Question: at which share of Te replaced by Se does the volume per atom of BiSbTe2S (Cm) reach 30.27 Å³, within 0.10 Å³? Calculations with rev-vdW-DF2 in VASP 6.6.1 are used to find out. Runs can be done only at 0, 25, 50, 75 and 100 %.

At 0 % the result is 30.56 Å³. First run used the outermost setting, and the value was too high. That leaves settings on one side only. Next: 50 %, which gives 29.29 Å³. With the target bracketed by 0 % and 50 %, 25 % is tried and gives 30.00 Å³. Neighbouring settings 0 % and 25 % bracket 30.27 Å³, and neither result is within the tolerance. So no setting is found. 25 % comes closest with 30.00 Å³. Interpolating linearly gives about 13 % for the target.

Each run from the steps above appears here in sequence.

\begin{tabular}{lr}
\hline
share replaced (\%) & volume per atom (Å³) \\
\hline
0 & 30.56 \\
50 & 29.29 \\
25 & 30.00 \\
\hline
\end{tabular}